Picking a candidate from crystals of three elements by longitudinal speed of sound

We are looking among 10 crystals of three elements for one with a longitudinal speed of sound of 3.270 km/s, give or take 0.100 km/s. Candidates are calculated one by one with r2SCAN in VASP 6.6.1.

The table gives the mean atomic mass of each candidate, which is known in advance.

\begin{tabular}{lr}
\hline
candidate & mean atomic mass (u) \\
\hline
TiAlNi2 (Heusler) & 48.1 \\
BaRuO3 (cubic perovskite) & 57.3 \\
RbCdBr3 (cubic perovskite) & 87.5 \\
Ca3CdF8 (Pm-3m) & 32.1 \\
Rb2PtCl6 (Fm-3m) & 64.3 \\
InAlN2 (Pmc2\_1) & 42.5 \\
AlGa2P3 (I-4m2) & 43.2 \\
Y3AlN4 (Pm) & 43.7 \\
ScInN2 (Pmn2\_1) & 46.9 \\
Sc3PbC (Pm-3m) & 70.8 \\
\hline
\end{tabular}

Within crystals of three elements, the longitudinal speed of sound is mostly lower when the mean atomic mass is higher, based on earlier results. We lean on that here.

We start with Sc3PbC. Its longitudinal speed of sound is 5.846 km/s. Too high. Next is RbCdBr3, whose mean atomic mass is higher at 87.5 u, and it gives 3.289 km/s. That matches the target of 3.270 km/s, and the search ends with this crystal.